# Finding the right strain along [11-20] under uniaxial stress for a chosen transverse strain in ZnCoTe2 (P-3m1)

At which strain along [11-20] under uniaxial stress does the transverse strain of ZnCoTe2 (P-3m1) reach −0.32 %, give or take 0.06 %? Calculations with PBEsol in Quantum ESPRESSO can answer that. Results can be obtained for -1.5, -0.75, +0.75 and +1.5 % and nothing in between.

We start at −0.75 % and get 0.28 %. With the current value too high, we can use a simple physical fact. A crystal that is stretched in one direction usually shrinks across it. Following this, the search moves to +0.75 % and obtains −0.29 %. This is close enough to the target of −0.32 %, and the search stops.